Which of 11 films with (11-20) faces has a surface energy of 0.554 J/m², within 0.070 J/m²? The surface energy is calculated with MACE-MPA-0 in MACE 0.3.16, one candidate at a time.

Earlier calculations provide the mean nearest-neighbour distance listed below for each candidate.

```
candidate,crystal structure,film,mean nearest-neighbour distance (Å)
LiBC(11-20),P6_3/mmc,6.9 Å,1.74
HfBe2(11-20),P6/mmm,7.5 Å,2.31
Al2AsP(11-20),R-3m,5.5 Å,2.50
Al3In2Sb5(11-20),R3m,6.8 Å,2.70
AlInCu2Se4(11-20),P-3m1,5.9 Å,2.40
SrZn2SbAs(11-20),P3m1,4.3 Å,2.68
LiMnS2(11-20),R-3m,7.0 Å,2.37
GaInP2(11-20),R3m,10.0 Å,2.41
CdS(11-20),wurtzite,8.3 Å,2.52
CdAs2O6(11-20),P-31m,4.9 Å,1.82
CoAg(11-20),WC type,5.4 Å,2.47
```

Within films with (11-20) faces, earlier results show mean nearest-neighbour distance and surface energy mostly moving in opposite directions, a larger mean nearest-neighbour distance with a lower surface energy. This guides the search.

1. The search starts with Al3In2Sb5(11-20), which gives 0.429 J/m².
2. The value falls short of the target, so the next candidate has a smaller mean nearest-neighbour distance. SrZn2SbAs(11-20), at 2.68 Å, gives 0.459 J/m².
3. The value lies below the target, so CdS(11-20) is chosen for its smaller mean nearest-neighbour distance, 2.52 Å. It yields 0.283 J/m².
4. Contrary to the rule of thumb, the result for CdS(11-20) moved away from the target, which shows that mean nearest-neighbour distance is not all that counts. To bring the value up toward the target, GaInP2(11-20) was taken next for its smaller mean nearest-neighbour distance of 2.41 Å. The result was 0.579 J/m².

This is within the tolerance, and the search stops at this crystal after four runs.